We seek, among 9 crystals that contain oxygen, a crystal whose bulk modulus equals 119 GPa to within 3 GPa, calculating the bulk modulus of each candidate in turn with MACE 0.3.16 using MACE-MPA-0.

The volume per atom of each candidate is known from earlier calculations and is listed in the following table.

```
candidate	structure	volume per atom (Å³)
HfTiCd2O6	R3	13.167
BaHfAl2O6	P2_1/m	14.264
ReWMoO9	P2/m	15.480
BeCd2O3	Imm2	12.820
SnSO	P2_13	15.966
SrPtTeO6	P312	14.828
K4ZnCd3O6	P1	18.398
Mg3ZnHg2O6	C2	14.051
Ba4SiGe3O12	P1	17.548
```

The choice of candidates was guided by earlier results for crystals that contain oxygen, in which a larger volume per atom is mostly accompanied by a lower bulk modulus.

Beginning with BaHfAl2O6, one obtains a bulk modulus of 71 GPa. As the result falls short of the target, the search turns to a crystal with a smaller volume per atom, namely BeCd2O3 (12.820 Å³), and obtains 119 GPa. As this result meets the target within the tolerance, this crystal is the one being looked for, and the search was complete after two runs.